The density of NiSb2O6 (P-31m) is to be brought to 6.408 g/cm³, with a tolerance of 0.010 g/cm³, by varying the pressure. All values are obtained from PET-OMat-S calculations in UPET. The settings at which a calculation may be performed are restricted to 0, 1.5, 3, 4.5 and 6 GPa.

The first run, at 0 GPa, gives 6.161 g/cm³. The next setting is fixed by the observation that pressure raises the density. As the present value is too low, the run is made at 3 GPa. It gives 6.312 g/cm³. A straight-line estimate from the last two runs gives approximately 4.9 GPa. The nearest possible setting, 4.5 GPa, is taken, and a value of 6.383 g/cm³ results. A further step in the same direction is needed. At 6 GPa, the calculation gives 6.450 g/cm³. The target 6.408 g/cm³ lies between the results for the neighbouring settings 4.5 GPa and 6 GPa, but neither result falls within the tolerance. The closest is obtained with 4.5 GPa, namely 6.383 g/cm³. A straight line between the two results reaches the target at about 5.1 GPa.